The question considered here is at which shear strain between [100] and [001] the mean nearest-neighbour distance of NiPdPt2Si2Ge2 (Pm) reaches 2.4094 Å, to within 0.0010 Å. It is answered by calculations with SevenNet-0 in SevenNet. It should be understood that results can be obtained solely at 0, +2.25, +4.5 and +6.75 %.

The initial run is made at 0 %. It gives 2.4311 Å. The next run uses +2.25 % and gives 2.4259 Å. It was chosen because the first run, at a setting at one end of the range, had given a value that was too high, which left only settings on one side. Although the change moved toward the target, it fell short, so the search proceeds further, to +4.5 %. The result there is 2.4204 Å. Proceeding further in the same direction, the next run is made at +6.75 %. It gives 2.4099 Å. The result is thus close enough to the target, and the search is complete after four runs.